Among 14 films that contain germanium, I looked for one with a work function of 4.859 eV to within 0.060 eV. The calculations were done with r2SCAN in the unnamed code, one candidate at a time.

From earlier calculations, the mean nearest-neighbour distance of each candidate is already known. Here they are:

| candidate | crystal structure | film | mean nearest-neighbour distance (Å) |
|---|---|---|---|
| Ni8PtSi2Ge(010) | – | 10 Å, Pt at the surface | 2.31 |
| TiPdGe(10-10) | P-62m | 7.6 Å | 2.54 |
| LaCo2Ge(11-20) | R-3m | 4.0 Å | 2.29 |
| RhGe(001) | P2_13 | 12.1 Å | 2.47 |
| BaAg2Ge2(100) | I4/mmm | 6.8 Å | 2.73 |
| Ru2SiGe(100) | P2_1 | 14.4 Å | 2.42 |
| HfTiSi3Ge(100) | C2 | 4.3 Å | 2.49 |
| NiPtSiGe(010) | Pmc2_1 | 6.0 Å | 2.32 |
| BaAlGeF(101) | P4/nmm | 15.5 Å | 2.56 |
| CoIrSiGe(100) | P2_1 | 9.4 Å | 2.36 |
| CoGe(010) | C2/m | 9.3 Å | 2.34 |
| VMo3Si2Ge2(100) | – | 10 Å, V at the surface | 2.49 |
| HfPtGe2(010) | Pmn2_1 | 11.5 Å | 2.61 |
| Th3Hf2Ge10(001) | – | 10 Å, Hf at the surface | 2.71 |

What helps here is that, for films that contain germanium, earlier results show a larger mean nearest-neighbour distance mostly going with a smaller work function. I picked candidates on that basis. The first calculation, for BaAg2Ge2(100), gave 3.648 eV. That is too low, so the next candidate has a smaller mean nearest-neighbour distance: HfTiSi3Ge(100), with 2.49 Å. It gave 4.274 eV. Since the result is below the target, I moved to a smaller mean nearest-neighbour distance and took CoGe(010) (2.34 Å), which gave 4.887 eV. Since that is close enough to 4.859 eV, this crystal is the one the search was meant to find, and the search ends after three runs.